The search covers 12 crystals that contain iron and seeks a net spin moment per atom of 1.06 μB, within 0.08 μB. The net spin moment per atom of each candidate is calculated separately with PBE in VASP 6.6.1. Structural relaxation preceded these calculations and was performed with PBEsol.

The following table reports the density of states near the Fermi level of each candidate from earlier calculations.

| candidate | DOS within 0.2 eV of the Fermi level (states/eV per atom) |
|---|---|
| MnFe3Co2Pt2 (Pmmm) | 1.0 |
| Fe3NiB2 (Fmm2) | 0.7 |
| Fe2Ni3Ru3 (Pmmm) | 1.1 |
| Mg2TaFeO6 (Fm-3m) | 0.3 |
| GaFe2BiO6 (R3) | 0.5 |
| Fe2CoPt2Ru3 (Pmm2) | 1.2 |
| ZrFeH2 (Cmmm) | 0.6 |
| FeRh (CsCl type) | 1.0 |
| FeNi (C2/m) | 0.9 |
| Ba2TiFeO6 (P4/mmm) | 0.2 |
| MnFeSn (P6_3/mmc) | 1.2 |
| Fe4Co3Ni (Cmmm) | 1.0 |

For crystals that contain iron, earlier results indicate that the density of states near the Fermi level and the net spin moment per atom mostly rise together: a higher density of states near the Fermi level tends to accompany a larger net spin moment per atom. The choice of candidates follows this.

First, MnFe3Co2Pt2 is calculated, giving a net spin moment per atom of 1.87 μB. To bring the value down, the next candidate is Fe3NiB2, with a lower density of states near the Fermi level of 0.7 states/eV per atom. Its result is 1.00 μB. This is the crystal that was looked for, and the search ends.